The question is this. At what biaxial strain in the (001) plane does the phonon-limited electron mobility at 300 K in the strained plane of Al2SbAs (P-4m2) reach 1365.49 cm²/(V s), within 6.00 cm²/(V s)? We answer it with PBEsol calculations in Quantum ESPRESSO. Mobilities combine HSE06 bands (VASP) with GGA electron–phonon couplings (Quantum ESPRESSO). Calculations can be run at -0.75, 0, +0.75 and +1.5 %, and at no other setting.

A first calculation at -0.75 % gives 1476.80 cm²/(V s). Starting at an extreme setting gave a value that was too high. Only one direction is now open. The next run uses +0.75 % and returns 1437.02 cm²/(V s).

Closer, but not there yet. Going further, to +1.5 %, gives 1362.96 cm²/(V s). The target is met, so the search finishes.

For reference, the runs are set out below in the order in which they were done.

| strain (%) | phonon-limited electron mobility at 300 K in the strained plane (cm²/(V s)) |
|---|---|
| -0.75 | 1476.80 |
| 0.75 | 1437.02 |
| 1.5 | 1362.96 |